This section determines the pressure required for HfMoN2 (P-6m2) to reach a density of 11.616 g/cm³ within 0.020 g/cm³. All runs were performed in MACE at the MACE-MPA-0 level. Runs can be carried out at 0, 3, 6, 9 and 12 GPa and at no other settings.

The first run, at 0 GPa, gave 11.378 g/cm³. Because pressure raises the density, a result that is too low indicates on which side the next setting lies. 3 GPa was therefore run, giving 11.500 g/cm³. From a straight line through the last two points, the target is expected at approximately 5.9 GPa, so the nearest available setting, 6 GPa, was used next, giving 11.613 g/cm³. The target of 11.616 g/cm³ is thereby met within the tolerance, and the search was stopped.

The runs are summarised below in chronological order.

```
pressure (GPa)	density (g/cm³)
0	11.378
3	11.500
6	11.613
```